The task: find the biaxial strain in the (001) plane at which SrZn13 (Fm-3c) has a density of 7.29 g/cm³, to within 0.02 g/cm³. Each run is a PBEsol calculation in GPAW. The choice is limited to -3, -2, -1 and 0 %, the only settings at which runs can be made.

We start at 0 % and get 7.18 g/cm³.

The current value is too low. Since stretching a crystal usually lowers its density, we choose -2 %, and the result is 7.40 g/cm³.

Draw a straight line through the last two results: it hits the target near -1.0 %. The nearest setting we can use is -1 %, and it gives 7.29 g/cm³.

This is within the tolerance, so the search stops here.